This search goes through 12 crystals that contain niobium, calculating the mean nearest-neighbour distance of each in turn with PET-OMat-S in UPET, until one reaches 2.78 Å within 0.03 Å. For guidance, the known mean atomic mass of each candidate appears in the following table.

| candidate | structure | mean atomic mass (u) |
|---|---|---|
| ZrHf4NbN6 | P3m1 | 81.84 |
| Nb2Cr2C3 | I4/mmm | 46.55 |
| NbMo3N4 | P4/mmm | 54.60 |
| NbW2Si3Ge3 | I4mm | 84.75 |
| TaNb4C5 | C2/m | 61.26 |
| NbRuN2 | P2/m | 55.50 |
| TaNbO4 | I4_1md | 56.31 |
| TiNbV2O8 | Cmm2 | 30.89 |
| Ta3NbW4 | Pmmm | 171.39 |
| NbAl10Co | R-3 | 35.14 |
| NbP | I4_1md | 61.94 |
| Nb4WCN4 | R3m | 62.35 |

The choice is guided by earlier results for crystals that contain niobium: where the mean atomic mass is higher, the mean nearest-neighbour distance is mostly larger too.

The first candidate is NbW2Si3Ge3, and its mean nearest-neighbour distance comes out as 2.67 Å. That is too low, so a crystal with a higher mean atomic mass is next: Ta3NbW4, whose mean atomic mass is 171.39 u. It gives 2.79 Å. With a result matching 2.78 Å, this crystal is the one looked for. It took two runs.